## Which pressure gives BaClF (P4/nmm) the wanted lattice parameter c

The goal is the pressure that brings the lattice parameter c of BaClF (P4/nmm) to 7.14 Å, with a tolerance of 0.01 Å. The runs use PBE in Quantum ESPRESSO. We can run calculations only at 0, 1.5, 3 and 4.5 GPa.

The search begins at 0 GPa, with a result of 7.35 Å. Because pressure usually shortens the lattice parameters, a result that is too high points to 1.5 GPa as the next setting. That run gives 7.27 Å. A straight line through the last two runs reaches the target at about 3.9 GPa. The nearest available setting is 4.5 GPa, which gives 7.14 Å. The target of 7.14 Å is met within the tolerance, so no further run is needed.